## A screen of crystals of space group R3m by mean nearest-neighbour distance

The target is a mean nearest-neighbour distance of 2.74 Å, within 0.03 Å. There are 13 crystals of space group R3m to choose from. Candidates are calculated one by one, using PBE+D3(BJ) in VASP 6.6.1. The mean atomic mass is already available for all candidates. The table gives it.

```
candidate       mean atomic mass (u)
LiYH2F2                        22.64
LiInPBr                        58.16
CdSiN2                         42.13
ZnGeS3                         46.84
GaBiCS                         80.69
KYI2F2                         69.97
Ga2SbAs                        84.03
ScInTeSe2                      89.06
AlInSbN                        69.39
Sc4SbAs3Te4Se8                 83.43
AlCuSeO                        46.37
LuTlPI                        134.31
LuAuH2F2                       68.66
```

For crystals of space group R3m, earlier results link two properties. When the mean atomic mass is higher, the mean nearest-neighbour distance is mostly larger. The search follows this trend.

First comes AlCuSeO. Its result is 2.19 Å. The value falls short. So the search moves to a higher mean atomic mass. Next is ScInTeSe2, with 89.06 u. It yields 2.75 Å. The value lies within the tolerance. The crystal we wanted has been found.